Target: a volume per atom of 7.368 Å³ for BeO (P4_2/mnm), within 0.010 Å³. Calculations with HSE06 in VASP search over biaxial strain in the (100) plane. Runs can be made at 0, +1, +2 and +3 % and at no other settings.

The search starts at 0 % and gets 7.089 Å³.

So far the result is too low, and stretching a crystal usually gives it more volume. The search therefore moves to +1 %: 7.181 Å³.

A linear estimate from the last two runs puts the target near +3.0 %. The closest setting, +3 %, yields 7.367 Å³.

The result lies within tolerance, and the search is complete after three runs.